# Finding the strain along [001] under uniaxial stress that gives VRh3 (Cu3Au type) a chosen Fermi velocity

Our task is to find the strain along [001] under uniaxial stress for which the Fermi velocity of VRh3 (Cu3Au type) comes to 4.76 ×10⁵ m/s, allowing a deviation of 0.01 ×10⁵ m/s. The calculations are done with PBE in Elk 10.4.9. Keep in mind that a different method, PBEsol, was used to relax the crystal structures before these calculations were done. The available settings are 0, +0.8, +1.6 and +2.4 %. Any answer therefore has to be one of these values.

A first run at 0 % returns 4.82 ×10⁵ m/s.

We started at the edge of the range of settings. That result was too high, which left only the settings on one side as candidates. Of these, +1.6 % came next, with a result of 4.76 ×10⁵ m/s.

The value is within the tolerance, which completes the search after two runs.